The task was to find the biaxial strain in the plane normal to [001] at which the volume per atom of ZnO (wurtzite) reached 12.64 Å³, within 0.02 Å³. This was determined with PBE calculations in the unnamed plane-wave code. Runs were possible only at 0, +2.06, +2.49 and +4.48 %.

The starting point was 0 %. The result was 12.33 Å³. It was known that stretching a crystal usually gives it more volume. As the current value was too low, the search moved to +2.06 %, which gave 12.59 Å³. A straight-line estimate through the last two results gave roughly +2.46 %. Rounded to the nearest available setting, +2.49 %, this yielded 12.64 Å³. This was within the tolerance, and the search ended after three runs.